Finding a target density among crystals of four elements

We look for a density of 8.15 g/cm³, within 0.30 g/cm³, among 10 crystals of four elements. Each candidate is calculated separately. The method is LDA, the program VASP. Each candidate's mean atomic mass is known in advance. It is listed below.

```
candidate           mean atomic mass (u)
TiAgIrMo (Pmm2)                    111.0
Y3ScPt4Bi4 (P-43m)                 160.7
ScNbCo2Sb2 (R3m)                    83.2
SrNbSeO2 (P4/mmm)                   58.3
ZrHf2CN2 (P-3m1)                    81.4
YSc6GaN8 (Pm)                       33.8
Mg2ZnCdO4 (P4/mmm)                  36.3
Al2GaAsN2 (Imm2)                    37.8
Zr2HfTiO8 (P1)                      44.7
Y2Sc4InN7 (Cm)                      40.8
```

We choose the next candidate with a rule from earlier results. For crystals of four elements, the density is mostly higher when the mean atomic mass is higher.

1. The search begins with Y2Sc4InN7, which gives 5.64 g/cm³.
2. This is too low. So we pick a crystal with a higher mean atomic mass: ScNbCo2Sb2, with 83.2 u. It gives 8.10 g/cm³.

This crystal meets the target of 8.15 g/cm³. The search ends after two runs.